## Finding the biaxial strain in the (001) plane that gives LiBr (rock salt) a target band gap

At which biaxial strain in the (001) plane does the band gap of LiBr (rock salt) reach 4.954 eV, within 0.008 eV? We answer this with PBE calculations in VASP 6.6.1. Only -1, 0, +1 and +2 % can be chosen as settings for a run.

At +1 %, the starting point, the result is 4.864 eV. The result falls short of the target. To see which way to go, we make a second run at +2 %, giving 4.798 eV. From the last two runs, a straight line suggests −0.4 %. We take the nearest available setting, 0 %, and obtain 4.927 eV. We moved in the right direction, just not far enough. The next run, at −1 %, gives 4.950 eV. This is close enough to 4.954 eV, so the search is complete after four runs.